Using rev-vdW-DF2 in VASP 6.6.1, we calculate the volume per atom of 13 crystals that contain indium one at a time until one comes to 16.1 Å³, within 0.6 Å³.

For each candidate the mean atomic mass is known in advance, as shown in the following table.

\begin{tabular}{lr}
\hline
candidate & mean atomic mass (u) \\
\hline
In3Au5O4 (Cm) & 116 \\
InAgO (Pma2) & 80 \\
AlInBN3 (Cmcm) & 32 \\
InN (wurtzite) & 64 \\
Al2In2AsN3 (P3m1) & 50 \\
GaIn3Se4 (P3m1) & 91 \\
AlIn2B3N6 (P-6) & 31 \\
GaInSe2 (P6\_3mc) & 86 \\
Ga2InB3As6 (P3m1) & 61 \\
InPbH2N (P-6m2) & 68 \\
In2Bi2Te3S3 (Pm) & 113 \\
Ga2InN3 (P6\_3/mcm) & 49 \\
InCuAu2 (Pmmm) & 143 \\
\hline
\end{tabular}

We choose with a rule drawn from earlier results for crystals that contain indium: a higher mean atomic mass mostly means a larger volume per atom. We start with AlIn2B3N6, whose volume per atom comes out as 12.8 Å³. That is too low, so next we take a crystal with a higher mean atomic mass: Al2In2AsN3, whose mean atomic mass is 50 u. It gives 16.0 Å³. This is the crystal we were looking for, and the search ends here.